### Screening crystals that contain manganese for a given value of shear modulus

Which of 11 crystals that contain manganese has a shear modulus of 12.4 GPa, within 1.0 GPa? The shear modulus is calculated with PET-OMat-S+D3(BJ) in UPET, one candidate at a time.

The table below collects the volume per atom of the candidates, as found in earlier calculations.

```
candidate	structure	volume per atom (Å³)
MnZnTe2	Cm	29.389
RbKMn2F6	Fm-3m	15.461
MnS2	P-1	15.608
Cs2MnH3F3	Fmm2	19.464
MgMnTe2	Pmn2_1	31.805
MnHgTe2	Cm	32.444
Ca2Ti2MnO8	C2/m	12.114
CsKMnH6	F-43m	17.458
Mn3HgSeS3	Pm	23.183
MnCdCu4Si2Se8	Pm	21.599
RbMnF3	cubic perovskite	15.720
```

Since earlier results for crystals that contain manganese show that those with a larger volume per atom mostly have a lower shear modulus, the volume per atom of each candidate offered a guide to where its shear modulus would lie.

MnCdCu4Si2Se8 is calculated first. Its shear modulus is 23.4 GPa.

This is above the target, and MnZnTe2 is chosen next for its larger volume per atom of 29.389 Å³. It yields 12.0 GPa.

This is the crystal sought, since its result meets the target of 12.4 GPa.